The task is to find, among 12 crystals that contain chlorine, a crystal with a density of 2.439 g/cm³, within 0.100 g/cm³. We calculate the density for one candidate after another, with MACE-MPA-0 in MACE.

Below, the candidates are listed with their mean atomic mass, which we know beforehand.

```
candidate    structure  mean atomic mass (u)
Na2Hf3Cl8          R3m                  66.5
CdHgAsCl          P3m1                 105.8
NaAuCl2           P3m1                  72.7
Bi3SbPClO4          Cm                  87.9
K2CuSbCl6        Fm-3m                  47.6
Li3ClO           Pm-3m                  14.5
K4Na4I3ClO2       Amm2                  49.8
Mg2PCl           P-6m2                  28.8
Li2MnCl4        I4/mmm                  30.1
SnPbCl4           R-3m                  78.0
InAgAsCl           R3m                  83.3
GaCdS2Cl          P2/m                  56.3
```

To choose among the candidates, we use a trend seen in earlier results for crystals that contain chlorine: those with a higher mean atomic mass mostly show a higher density. The calculation for K4Na4I3ClO2 comes first and gives 2.686 g/cm³. This is too high, so we turn to a crystal with a lower mean atomic mass: Li2MnCl4, whose mean atomic mass is 30.1 u. It gives 2.483 g/cm³. Since this falls within the tolerance, this crystal is the answer, found after two runs.